Among 15 films with (100) faces, the goal is an ionisation energy of 5.74 eV, within 0.10 eV. Candidates are calculated individually with PBEsol using VASP 6.6.1.

For each candidate we already have the band gap from earlier calculations:

| candidate | crystal structure | film | band gap (eV) |
|---|---|---|---|
| GaIn2P3(100) | I-4m2 | 6.1 Å | 0.35 |
| TiO2(100) | Pbcn | 6.8 Å | 2.55 |
| LaCuSO(100) | P4/nmm | 5.9 Å | 0.89 |
| Ga3AsP2(100) | Cmc2_1 | 17.5 Å | 1.18 |
| LiGaS2(100) | Pna2_1 | 16.4 Å | 2.45 |
| HfTiO4(100) | P-42_1m | 9.4 Å | 2.98 |
| NaAgO2(100) | C2/m | 5.6 Å | 0.77 |
| Si3GeC2(100) | Imm2 | 6.4 Å | 0.34 |
| Al5As4P(100) | I-4 | 4.5 Å | 0.72 |
| BaZrS3(100) | Pnma | 14.2 Å | 1.15 |
| Sn2Pb3Te4Se(100) | I4mm | 8.9 Å | 0.42 |
| Mg3H2Cl4(100) | I4/mmm | 14.6 Å | 3.95 |
| MgZn3S4(100) | Pmn2_1 | 9.6 Å | 2.73 |
| LiSnSb(100) | Cmc2_1 | 6.4 Å | 0.32 |
| Li3PS4(100) | I-42m | 11.1 Å | 2.26 |

Earlier results show that, for films with (100) faces, those with a larger band gap mostly have a higher ionisation energy. The choice of candidates follows this. The first candidate is Mg3H2Cl4(100), with an ionisation energy of 7.35 eV. Too high, so the next choice is LiGaS2(100), whose band gap is smaller at 2.45 eV. The result is 6.06 eV. Drawing a straight line through the last two points, the target corresponds to a band gap near 2.08 eV. The nearest remaining crystal is Li3PS4(100) (2.26 eV), which gives 5.72 eV. So this is the one, and the search ends after three runs.